At which strain along [0001] under uniaxial stress does Si3C (P3m1) reach a mean nearest-neighbour distance of 2.0484 Å, to within 0.0004 Å? This is settled by PBE calculations run in SIESTA 5.4.2. Available settings for the runs: -0.5, 0, +0.5 and +1 %, and no others.

Run 1, at 0 %, comes out at 2.0453 Å.

With the value too low and the fact that stretching a crystal usually moves its atoms apart, +0.5 % is the next setting to run. It yields 2.0482 Å. Done after two runs: +0.5 % gives 2.0482 Å, close enough to 2.0484 Å.